At which pressure does the density of Lu2Ge2O5 (P-3m1) reach 8.01 g/cm³, within 0.03 g/cm³? This was determined with r2SCAN calculations in the unnamed code. At 0, 1.5, 3, 4.5 and 6 GPa, and at no other setting, runs could be performed.

The search begins at 0 GPa, where the result is 7.39 g/cm³.

The value obtained so far is too low. Since pressure raises the density, the next run uses 3 GPa, which gives 7.79 g/cm³.

A straight line through the last two runs reaches the target at about 4.6 GPa. The nearest available setting is 4.5 GPa, which gives 7.92 g/cm³.

Next, 6 GPa is chosen as the available setting nearest to 5.5 GPa, where a straight line through the last two results meets the target. It gives 8.02 g/cm³.

This lies within the tolerance, so the search ends here.